The question was which of 10 crystals that contain arsenic would give a Fermi velocity of 5.665 ×10⁵ m/s, with a tolerance of 0.200 ×10⁵ m/s. Candidates were calculated one after the other with TPSS in VASP 6.6.1. Earlier calculations had given the mean nearest-neighbour distance for every candidate. The values were as follows.

| candidate | mean nearest-neighbour distance (Å) |
|---|---|
| NbAs (NiAs type) | 2.64 |
| WAs (I4_1md) | 2.55 |
| PbAs (WC type) | 3.28 |
| InBAsP (Pmm2) | 2.19 |
| InIrAs (half-Heusler) | 2.69 |
| NiAs (NiAs type) | 2.43 |
| CaZrAs2 (R-3m) | 2.81 |
| InAs (C2/m) | 3.02 |
| TlAs2 (P6/mmm) | 2.98 |
| RuSnAs2 (R3m) | 2.46 |

Previous results for crystals that contain arsenic pointed to a higher Fermi velocity in those with a larger mean nearest-neighbour distance, and this served as the guide for the search.

The calculation for the first candidate, NiAs, gave 5.944 ×10⁵ m/s. Because the last result was too high, InBAsP, with a smaller mean nearest-neighbour distance of 2.19 Å, was calculated next and gave 5.655 ×10⁵ m/s. That result matched 5.665 ×10⁵ m/s within the tolerance, so the search stopped after two runs.